The goal is a strain normal to the plane of 0.773 % for Ta3NbV2N6 (P321), within 0.070 %. We change the biaxial strain in the (0001) plane and calculate the strain normal to the plane with PBEsol, using Quantum ESPRESSO. Only the settings -1.6, -0.8, +0.8 and +1.6 % can be used for the runs.

The search starts at -0.8 %, with a result of 0.384 %.

The value so far is too low. Since a crystal that is stretched in a plane usually gets thinner across it, we move to -1.6 %. It gives 0.803 %. This is within the tolerance, so the search ends.